We have 11 crystals of two elements. We want one with a transverse speed of sound of 2.987 km/s, give or take 0.100 km/s. Each candidate is calculated in turn with MACE-MPA-0 in MACE. The following table lists the mean nearest-neighbour distance of the candidates. All values come from earlier calculations.

| candidate | structure | mean nearest-neighbour distance (Å) |
|---|---|---|
| CoGe | CsCl type | 2.4934 |
| BN | wurtzite | 1.5600 |
| Co2Cu | C2/m | 2.4581 |
| SiO2 | P3_221 | 1.6259 |
| CsP2 | cubic Laves | 3.1207 |
| NiRu2 | P4/nmm | 2.5908 |
| LiGa3 | Cu3Au type | 2.8848 |
| Fe7W | Im-3m | 2.5064 |
| CaIn3 | Cu3Au type | 3.3446 |
| Fe3Pt2 | C2/m | 2.6170 |
| KSb2 | cubic Laves | 3.4352 |

We know something from earlier results. In crystals of two elements, the transverse speed of sound is mostly lower when the mean nearest-neighbour distance is larger. The search uses this.

Starting with KSb2, we obtain 1.589 km/s. We are below the target. We pick a crystal with a smaller mean nearest-neighbour distance. That is LiGa3, with 2.8848 Å, and it gives 1.682 km/s. Too low. The next choice is Fe7W, whose mean nearest-neighbour distance is smaller, at 2.5064 Å. Its result is 2.970 km/s. That crystal meets the target of 2.987 km/s. The search ends after three runs.